# Finding the isotropic strain at which KZnF3 (cubic perovskite) reaches a given minimum direct gap

We want to find the isotropic strain that brings the minimum direct gap of KZnF3 (cubic perovskite) to 5.09 eV, with a tolerance of 0.03 eV, using PBE calculations in the unnamed plane-wave code. Runs are available only at 0, +0.6, +1.2, +1.8, +2.4 and +3 %, and no intermediate settings may be used.

At 0 %, the starting point, the result is 5.22 eV.

The value from the first run, made at an extreme setting, is too high. Because no setting lies further out on that side, the search must turn toward the others, and the next run, with +0.6 %, gives 5.08 eV.

Since this is close enough to the target of 5.09 eV, no further runs are needed.